At what biaxial strain in its plane does the film height of Sn4Se3S5 (single layer) reach 3.27 Å, within 0.02 Å? We answer this with PBEsol calculations in GPAW 26.7.0. Runs are limited to 0, +1.2, +2.4 and +4.8 %, and no intermediate settings are available.

Starting at +2.4 %, we obtain 3.30 Å. This is too high, and a single run does not show which way to go, so a second run is made at +1.2 %. It gives 3.34 Å.

The last step went the wrong way, so the next run is at +4.8 %, on the other side. It gives 3.22 Å. Between the neighbouring settings +2.4 % and +4.8 % the result passes the target of 3.27 Å, but neither of them falls within the tolerance. Of the two, +2.4 % comes closest, with 3.30 Å. Interpolating linearly, the target would be reached at about +3.3 %.